## Which of the crystals that contain selenium has the band gap I want?

The task: find among 16 crystals that contain selenium one whose band gap is 1.366 eV, within 0.050 eV. I worked through the candidates one at a time with WC in GPAW. The geometries were relaxed beforehand, using r2SCAN.

Here is the mean atomic mass of each candidate, known in advance:

```
candidate   structure  mean atomic mass (u)
ZnSiPbSe4         I-4                  88.1
Cd3HgSe2S2       P3m1                  95.0
MgZn2SeS2        P3m1                  49.7
CuBSeS            P-4                  46.3
Cd3TeSeS         Imm2                  96.0
Zn4TeSe2S       I-42m                  72.4
Zn6Te4SeS        C222                  84.5
SnPb2Te2Se       Imm2                 144.5
Zn2SeS            R3m                  60.4
NaInSe2         I-42d                  73.9
Mg2SeS            R3m                  39.9
ZnCdSe2          P3m1                  83.9
Cd4Te3Se         Pmm2                 113.9
LiScSe2      I4_1/amd                  52.5
ZrSnPb2Se6         Cm                 109.8
AlInSe3            Cm                  75.7
```

In earlier results for crystals that contain selenium, a higher mean atomic mass is mostly paired with a smaller band gap. I used that pattern to decide which candidate to try.

I began with ZnSiPbSe4 and got 1.010 eV. The result is below the target, so I picked NaInSe2, whose mean atomic mass is lower at 73.9 u. It gives 1.391 eV. That value is what I was looking for, so the search ends with this crystal.